I tried to identify which of 12 films that contain hafnium has a surface energy matching 1.865 J/m² within 0.060 J/m². For this I ran r2SCAN+rVV10 calculations in the unnamed plane-wave code, one candidate at a time.

The table below lists the mean nearest-neighbour distance of each candidate, taken from earlier calculations.

| candidate | crystal structure | film | mean nearest-neighbour distance (Å) |
|---|---|---|---|
| HfTiSi2Ge2(110) | F222 | 8.6 Å | 2.5327 |
| Hf2Cd(001) | I4/mmm | 13.7 Å | 3.0472 |
| HfSnO4(010) | Cmmm | 10.4 Å | 2.0153 |
| HfGeO4(101) | I4_1/a | 4.4 Å | 1.7895 |
| Hf2TiC3(110) | I4/mmm | 9.1 Å | 2.1974 |
| HfTiO4(100) | C2/m | 5.1 Å | 1.9356 |
| Hf2TaSi2(100) | P4/mbm | 6.8 Å | 2.5823 |
| HfNi3(0001) | R-3m | 12.7 Å | 2.5201 |
| ZrHfTiN3(010) | Imm2 | 6.7 Å | 2.1522 |
| HfO2(010) | Pnma | 8.2 Å | 2.0752 |
| ThHfSi2O8(100) | I-4m2 | 3.4 Å | 1.7142 |
| HfNiGe(110) | half-Heusler | 8.2 Å | 2.4371 |

My choice was guided by a trend in earlier results for films that contain hafnium: those with a larger mean nearest-neighbour distance mostly also have a higher surface energy. My first calculation was for Hf2Cd(001), with a result of 2.930 J/m². This was too high, so I chose a crystal with a smaller mean nearest-neighbour distance next: HfNiGe(110), whose mean nearest-neighbour distance is 2.4371 Å. It gave 2.629 J/m². The value was too high. I therefore picked HfTiO4(100), with a smaller mean nearest-neighbour distance of 1.9356 Å, and got 1.319 J/m². A linear estimate from the last two results pointed to a mean nearest-neighbour distance of about 2.1446 Å. I picked ZrHfTiN3(010), with 2.1522 Å, as the closest remaining crystal and obtained 1.815 J/m². I took this crystal as the answer, having made four runs.